The biaxial strain in the (001) plane that gives Ba2TiSnO6 (P4mm) a chosen minimum direct gap

At which biaxial strain in the (001) plane does the minimum direct gap of Ba2TiSnO6 (P4mm) reach 4.429 eV? A deviation of 0.020 eV is allowed. The runs use HSEsol in VASP 6.6.1. Before these calculations, the structures were relaxed. The method for that step was PBE. The settings at which a calculation may be performed are restricted to -1, -0.5, 0, +0.5 and +1 %.

The first result is 4.111 eV. It comes from the run at +1 %. An end setting was tried first, and the value was too low. The remaining settings all lie on one side of it. Next comes 0 %, which gives 4.266 eV. A straight line through the last two runs reaches the target at about -1.05 %. The nearest available setting is -1 %. It gives 4.421 eV. The target is 4.429 eV, and this is within the tolerance. We stop here.